We searched for the strain along [010] under uniaxial stress that gave Li2TaNbO6 (C2) a density of 5.255 g/cm³, within 0.008 g/cm³. The calculations used MACE-MPA-0+D3(BJ) in MACE. The available settings were -2, -1, 0, +1 and +2 %. No others could be used.

At 0 %, the first run gave 5.328 g/cm³. The current value was too high. The next step followed from the fact that stretching a crystal usually lowers its density. We chose +2 %. It gave 5.252 g/cm³. That met the tolerance. The search was over after two runs. By interpolation, exactly 5.255 g/cm³ corresponded to about +1.92 %.